The question was at which thickness of a film with (11-20) faces the net spin moment per atom of NaFeO2 (R-3m) reached 0.459 μB, within 0.010 μB. It was answered with RPBE calculations in the unnamed plane-wave code. All crystals were taken in structures that had already been relaxed with LDA. Runs were available for 4.3, 5.7, 7.1 and 8.6 Å, and only for these.

Starting at 5.7 Å, the calculation returned 0.585 μB. The value was above the target. With one run only the direction was unknown, so 7.1 Å was tried next, giving 0.577 μB.

The direction was right but the target was not yet reached, so a run at 8.6 Å followed, giving 0.465 μB. Since this met the target within the tolerance, the search was complete after three runs.